We look among 11 films that contain selenium for one with an electron affinity of 4.1 eV, within 0.1 eV. Each candidate is calculated separately with HSE06 in the unnamed code. We did not relax the structures again, since they had already been relaxed with r2SCAN.

Previous calculations have already given the band gap of all candidates, summarised below.

<table>
<tr><th>candidate</th><th>crystal structure</th><th>film</th><th>band gap (eV)</th></tr>
<tr><td>FeAsSe(010)</td><td>P2_1/c</td><td>5.8 Å</td><td>0.67</td></tr>
<tr><td>Zn5Te4Se(11-20)</td><td>R3m</td><td>8.5 Å</td><td>2.67</td></tr>
<tr><td>BiAsSe(110)</td><td>Pnma</td><td>5.2 Å</td><td>1.52</td></tr>
<tr><td>Zn3Hg2SeS4(11-20)</td><td>R3m</td><td>7.9 Å</td><td>2.33</td></tr>
<tr><td>In2AgAsSe2(100)</td><td>I-4m2</td><td>8.5 Å</td><td>0.51</td></tr>
<tr><td>Al2CuAsSe2(100)</td><td>I-4m2</td><td>7.9 Å</td><td>0.81</td></tr>
<tr><td>RuPSe(010)</td><td>P2_1/c</td><td>11.8 Å</td><td>0.44</td></tr>
<tr><td>CuGeAsSe(11-20)</td><td>R3m</td><td>7.9 Å</td><td>0.91</td></tr>
<tr><td>IrSnSe(100)</td><td>P2_1/c</td><td>11.8 Å</td><td>0.51</td></tr>
<tr><td>SnPbSe2(11-20)</td><td>R-3m</td><td>8.7 Å</td><td>1.44</td></tr>
<tr><td>HfGeSe(100)</td><td>P4/nmm</td><td>7.4 Å</td><td>0.17</td></tr>
</table>

Previous results for films that contain selenium indicate that the electron affinity is mostly smaller when the band gap is larger. That helps us choose among the candidates.

The first calculation, for Zn5Te4Se(11-20), gives 3.1 eV. With the value too low, the next choice is SnPbSe2(11-20), which has a smaller band gap of 1.44 eV and gives 3.4 eV. The result is below target, so RuPSe(010), with a smaller band gap of 0.44 eV, is next. It gives 4.6 eV. From the last two results, a linear estimate gives a band gap of about 0.86 eV. Among the crystals not yet calculated, Al2CuAsSe2(100) is closest with 0.81 eV. Its result is 4.2 eV. We have found the crystal we were looking for, after four runs.